Search among crystals of three elements for a target Young's modulus

Among 16 crystals of three elements, one with a Young's modulus of 104 GPa (tolerance 8 GPa) is sought. Each candidate is calculated in turn at the SevenNet-l3i5 level in SevenNet. Values of volume per atom for each candidate, from earlier calculations, are listed below.

```
candidate     structure  volume per atom (Å³)
Si2As2O          Cmc2_1                20.136
Mg3ZnO4          P4/mmm                 9.793
Al3P3N8             P-6                10.929
GaInSb2            C222                26.247
Hf2AlC3           P-3m1                11.866
In4Sb3P           P-4m2                33.951
Lu3TaO7            Cmmm                13.015
SrCd2F6           P-3m1                14.768
Al2InAs3           P3m1                25.617
Hf2GeN4          P2_1/m                14.921
GaAg6Sb            Pmm2                18.901
Al3Ni2Rh          P-3m1                12.657
VNiAs      half-Heusler                14.977
CdNi2Si        P6_3/mmc                14.004
B5SbAs4             R3m                14.706
AlW4S8            F-43m                17.922
```

In earlier results for crystals of three elements, volume per atom and Young's modulus mostly change in opposite directions. Candidates are chosen accordingly.

1. The search starts with Hf2AlC3, which gives 294 GPa.
2. The result exceeds the target. The next candidate has a larger volume per atom: GaInSb2 (26.247 Å³), which gives 44 GPa.
3. The linear estimate is a volume per atom of about 22.796 Å³. Among the candidates not yet calculated, Si2As2O is closest with 20.136 Å³. It gives 56 GPa.
4. Below target. Next is VNiAs, with a smaller volume per atom (14.977 Å³). Result: 64 GPa.
5. Since the value is below the target, Al3Ni2Rh is chosen next for its smaller volume per atom of 12.657 Å³. It yields 103 GPa.

This is the required crystal. The search is complete after five runs.